This search looks for the strain along [010] under uniaxial stress that gives BN (Fmm2) a uniaxial stress of -0.837 GPa, allowing 0.070 GPa. All runs are done in VASP with rev-vdW-DF2. Runs are possible only at the following settings: -2, -1, +1 and +2 %.

The search starts at -1 %, which gives -0.381 GPa. With the result too high, the search turns to the side indicated by physics: more stretching needs more tensile stress. Accordingly, -2 % is run next and returns -0.812 GPa. This meets the target of -0.837 GPa within the tolerance, and the search is complete after two runs.